To find the pressure at which TaN (rock salt) attains a volume per atom of 10.880 Å³, within 0.020 Å³, we performed a series of LAK calculations with VASP. Since runs are possible only at 0, 2.5, 5 and 7.5 GPa, the answer is restricted to these values.

The first calculation, at 0 GPa, gives 10.930 Å³. It is known that pressure lowers the volume per atom. As the current result was too high, this pointed to 5 GPa as the next setting, and the run there gave 10.769 Å³.

From a linear estimate through the previous two runs, the target should lie at about 1.6 GPa. The closest setting that can be used is 2.5 GPa, and it gives 10.848 Å³. The search closed without success. Of the two adjacent settings 0 GPa and 2.5 GPa, whose results enclose the target of 10.880 Å³, 2.5 GPa comes nearer with 10.848 Å³, but still lies outside the tolerance, as does the other. Interpolating linearly between them gives about 1.5 GPa for the target.

All calculations referred to in the preceding paragraphs are gathered in the table below, listed chronologically.

```
pressure (GPa)  volume per atom (Å³)
0                             10.930
5                             10.769
2.5                           10.848
```